# Which of the crystals that contain indium meets the Debye temperature requirement

Goal: pick, from 15 crystals that contain indium, a crystal with a Debye temperature of 315 K within 20 K. The Debye temperature comes from PET-MAD-S 1.6 runs in UPET 0.3.1, one candidate at a time. Earlier calculations supply the mean nearest-neighbour distance for every candidate. The table collects these values.

```
candidate,structure,mean nearest-neighbour distance (Å)
Ga3InSb2As2,Fmm2,2.5513
Y2In3N5,Immm,2.3449
InWO4,Cmmm,1.9760
Sc2AlIn3N6,C2/m,2.1746
AlIn3SbAsP2,Ima2,2.5122
Al5InN6,P4/mmm,1.9860
ScInN2,R3m,2.1195
In3AsP2,I4/mmm,2.7396
Ga3InSb2N2,R3m,2.2511
GaIn2Sb3,I-4m2,2.7549
Mg2AlIn,P2/m,3.0175
GaInCu2Se4,I-42m,2.4422
AlIn3Sb2P2,Amm2,2.5689
AlGa2In3N6,Cm,1.9854
Al3In2As3P2,Imm2,2.4621
```

Within crystals that contain indium, a larger mean nearest-neighbour distance mostly means a lower Debye temperature, as earlier results show. This trend steers the selection.

The first calculation, for Sc2AlIn3N6, returns a Debye temperature of 629 K. That is too high, so the next candidate has a larger mean nearest-neighbour distance: In3AsP2, at 2.7396 Å. It gives 307 K. The result lies within the tolerance, so this is the crystal we look for, found after two runs.